**Finding the biaxial strain in the (010) plane that gives CoNi3Si3Ge (Pm) a chosen mean nearest-neighbour distance**

Calculations with PBEsol in VASP 6.6.1 are used to find the biaxial strain in the (010) plane at which the mean nearest-neighbour distance of CoNi3Si3Ge (Pm) comes to 2.269 Å, within 0.001 Å. Runs are possible at 0, +1, +2 and +3 %, and not at any setting in between.

The search starts at +2 %, with a result of 2.276 Å.

Here the value is too high, and stretching a crystal usually moves its atoms apart. This points to 0 % as the next setting, which yields 2.269 Å.

Since this falls within the tolerance, the search is complete after two runs.